# Locating the share of S replaced by Te that yields a desired mean nearest-neighbour distance for Zn5CdSe3S3 (Cm)

Using UPET 0.3.1 with PET-OMAD-S, we search for the share of S replaced by Te that brings the mean nearest-neighbour distance of Zn5CdSe3S3 (Cm) to 2.384 Å within 0.006 Å. Runs can be carried out only at 0, 33.3, 66.7 and 100 %, with no intermediate settings.

A first calculation at 100 % returns 2.506 Å.

The opening run at the edge of the range produced a value that is too high. With one side excluded, the search continues at 66.7 %, which yields 2.452 Å.

A linear estimate from the last two points places the target near 25 %. We run the closest setting, 33.3 %, and obtain 2.408 Å.

Linear estimation from the two latest runs gives about 15 %. The nearest available setting is 0 %, which returns 2.380 Å.

No further adjustment is required, as this result meets the tolerance.